# Biaxial strain in the (001) plane required for a target density in NbVP2 (Imm2)

Target: a density of 6.03 g/cm³ for NbVP2 (Imm2), within 0.01 g/cm³. Variable: biaxial strain in the (001) plane. Method: PBE in CP2K. Runs are available only at -4.5, -3, -1.5 and 0 %.

Starting at 0 %, the calculation gives 5.78 g/cm³. The value is too low. Since stretching a crystal usually lowers its density, the next setting is −3 %, which gives 5.95 g/cm³. By a linear estimate the target lies at about −4.4 %. The next run is at the nearest available setting, −4.5 %: 6.03 g/cm³. The target is 6.03 g/cm³, and this result is within tolerance. The search ends after three runs.